Target: a transverse speed of sound of 2.892 km/s, within 0.100 km/s. Candidates: 14 crystals that contain arsenic. Each is calculated in turn with PBEsol, using VASP.

From earlier calculations, the candidates have the following volumes per atom:

```
candidate    structure  volume per atom (Å³)
ZnGa2SiAs4       I-42m                  22.0
Ga5As3P2          Imm2                  21.6
PdPtAs4             C2                  19.5
Ga4In3As7          R3m                  25.1
KAsF6             R-3m                  14.4
Al2Ga2B3As7      I-4m2                  18.6
Al2GaAs2P           Cm                  22.0
SrAs             P-62m                  30.0
Al3GaSb3As          Pm                  27.5
Ga2AsBr         Pmn2_1                  27.9
Ga6Sb2AsP3        P3m1                  23.2
Al3BAs4          P-43m                  20.4
K2TaAsO6         Fm-3m                  11.4
B3Sb2As           Imm2                  16.4
```

Earlier results for crystals that contain arsenic show that those with a larger volume per atom mostly have a lower transverse speed of sound. This guides the choice. Starting with Ga5As3P2, the calculation gives 3.106 km/s. Too high, so next a crystal with a larger volume per atom: Ga6Sb2AsP3, at 23.2 Å³. It gives 2.862 km/s. This is the crystal sought, and the search stops here after two runs.